### Matching a wanted formation energy within crystals that contain hafnium

The target is a formation energy of −1.744 eV/atom, within 0.100 eV/atom, and the candidates are 14 crystals that contain hafnium. Calculations with PET-MAD-S 1.6 in UPET are run for one candidate after another.

The table below lists the mean nearest-neighbour distance of each candidate, taken from earlier calculations.

```
candidate,structure,mean nearest-neighbour distance (Å)
HfTiNbN3,Imm2,2.17
ZrHfAl4C5,R3m,2.08
Hf2Ti3Mo3N8,Pm,2.11
Hf2SiC,Pmmn,2.34
MgHfF6,R-3,1.98
Li2HfF6,P-31m,2.00
HfS2,P2_1/c,2.53
HfNbW2Mo2,Imm2,2.79
HfAl3,I4/mmm,2.78
Y2HfNb,Pmm2,3.07
Hf2TiVSi8,Cm,2.49
HfSnTe2S2,Imma,2.66
SrHfBi2Sb2,Aem2,3.07
Hf3TaSiGe,Aem2,2.70
```

Earlier results for crystals that contain hafnium show that those with a larger mean nearest-neighbour distance mostly have a higher formation energy. The next candidate is chosen with this in mind. The first calculation is for HfNbW2Mo2. Its formation energy comes out as −0.062 eV/atom. Since the value is too high, a candidate with a smaller mean nearest-neighbour distance is chosen next. This is HfTiNbN3, whose mean nearest-neighbour distance is 2.17 Å, and its result is −1.690 eV/atom. This crystal is the one that was looked for, so the search ends here.